Searching crystals of space group P-3m1 for a target minimum direct gap

Which of 10 crystals of space group P-3m1 has a minimum direct gap of 4.34 eV, to within 0.10 eV? We calculate the minimum direct gap one candidate at a time with HSE06+D3 in VASP.

Here are the volumes per atom of the candidates, from calculations done before.

```
candidate,volume per atom (Å³)
Mg2Ga2Te2S3,23.883
Bi4P2Se3,26.864
HfW2O8,16.670
TiP2O6F2,12.907
Bi4As2Se3,27.836
TiAs2O6F2,14.254
Mg2Al2Te2S3,23.938
Mg2Sc2Te2S3,26.088
In2Se3,26.134
Sb2Te3,33.079
```

In earlier results for crystals of space group P-3m1, a larger volume per atom usually came with a smaller minimum direct gap. The search makes use of this.

For Bi4As2Se3, the first candidate, the minimum direct gap is 0.74 eV. Since the value is too low, we move to TiAs2O6F2, which has a smaller volume per atom (14.254 Å³). The result is 4.28 eV. With 4.28 eV, TiAs2O6F2 meets the target of 4.34 eV, after two runs.